# Search of crystals of four elements for a wanted minimum direct gap

The question was which of 13 crystals of four elements has a minimum direct gap of 1.08 eV, within 0.10 eV. The minimum direct gap was calculated with LDA in CP2K, for one candidate at a time.

Listed below is the volume per atom of each candidate, taken from earlier calculations.

| candidate | volume per atom (Å³) |
|---|---|
| AlGa4InN6 (P3m1) | 11.7 |
| CdSn2PbS4 (C2/m) | 22.7 |
| MgSnPb3S5 (I4mm) | 23.1 |
| Al4GaBN6 (Cm) | 9.6 |
| AlGaB2N4 (P3m1) | 8.2 |
| MgZn3Te2Se2 (P3m1) | 25.7 |
| ZrTiPb2O6 (R3m) | 13.0 |
| Mg4TeSeS2 (P3m1) | 25.7 |
| GaInSeS (P3m1) | 24.2 |
| ScInCu2O4 (C2/m) | 12.9 |
| AlIn3As2P2 (Cm) | 24.8 |
| AlBAsN (R3m) | 12.0 |
| Al2Ga3As3P2 (R3m) | 21.3 |

The candidates were chosen with the help of earlier results for crystals of four elements, in which a larger volume per atom mostly goes together with a smaller minimum direct gap. The first calculation was done for MgZn3Te2Se2 and gave a minimum direct gap of 0.33 eV. Too low a result was obtained, and the next candidate, Al2Ga3As3P2, was picked for its smaller volume per atom of 21.3 Å³. Its result is 1.12 eV. The tolerance is met, so this is the crystal that was being looked for.